A search over biaxial strain in the (001) plane for a target mean nearest-neighbour distance of Ba3PbO (Pm-3m)

This section searches for the biaxial strain in the (001) plane that brings the mean nearest-neighbour distance of Ba3PbO (Pm-3m) to 2.996 Å, within 0.002 Å. All runs use MACE-MPA-0 in MACE. For this question, the available settings are -2.4, -1.6, -0.8 and 0 %, and we cannot compute any values in between.

We start at −1.6 % and obtain 2.964 Å. The current value is too low, and stretching a crystal usually moves its atoms apart. The next setting is therefore −0.8 %. It returns 2.980 Å.

We fit a straight line to the last two runs and find the target at roughly 0.00 %. Running at 0 %, the nearest available setting, gives 2.996 Å. This lies within the tolerance of the target, so the search ends after three runs.

The following table summarises each run of this search in the order it takes place.

```
strain (%),mean nearest-neighbour distance (Å)
-1.6,2.964
-0.8,2.980
0,2.996
```